The task is to find which of 10 crystals of space group P3m1 has a maximum zone-centre phonon frequency without LO shift of 554.67 cm⁻¹, within 10.00 cm⁻¹. The maximum zone-centre phonon frequency without LO shift is calculated for one candidate at a time with MACE-MPA-0 in MACE. The candidates and their volume per atom, known from earlier calculations, are as follows.

```
candidate   volume per atom (Å³)
AlIn5Ni3                   19.46
HfGeSnC                    19.74
NaAuCl2                    28.85
Cd3HgTe2S2                 31.58
Ti2V3MoN6                   9.27
NdYO3                      14.80
TiIn2Ag                    21.07
AlCuTe2                    28.16
Mg3Zn2CuO6                 12.17
TaNb5N6                    12.90
```

Earlier results show that for crystals of space group P3m1 the maximum zone-centre phonon frequency without LO shift is mostly lower when the volume per atom is larger. The choice of candidates follows this trend. Starting with TaNb5N6, the calculated maximum zone-centre phonon frequency without LO shift is 526.14 cm⁻¹. The result is too low. The next candidate therefore has a smaller volume per atom: Mg3Zn2CuO6, at 12.17 Å³, which gives 548.09 cm⁻¹. The value is within the tolerance of the target, so this is the crystal that was looked for, and two runs were needed.